Tuning the density of MgScGaO4 (R3m) by strain along [0001] under uniaxial stress

To pin down the strain along [0001] under uniaxial stress at which MgScGaO4 (R3m) had a density of 4.08 g/cm³, within 0.01 g/cm³, a series of PBE runs was made in Quantum ESPRESSO. Only a fixed set of settings was available for the simulations: 0, +1.5, +3 and +4.5 %.

Starting at 0 %, the calculation returned 4.16 g/cm³. The value so far was too high. Since stretching a crystal usually lowers its density, the next run used +1.5 %, which gave 4.14 g/cm³. The change was in the right direction but too small, so +3 % was tried next and gave 4.11 g/cm³. According to a linear estimate from the last two points, the target lay at about +4.5 %. The run at +4.5 %, the nearest setting, gave 4.08 g/cm³. This result fell within the tolerance, so no further runs were needed. In all, the search took four runs.

All of these runs are collected in the following table, in the order they were carried out.

| strain (%) | density (g/cm³) |
|---|---|
| 0 | 4.16 |
| 1.5 | 4.14 |
| 3 | 4.11 |
| 4.5 | 4.08 |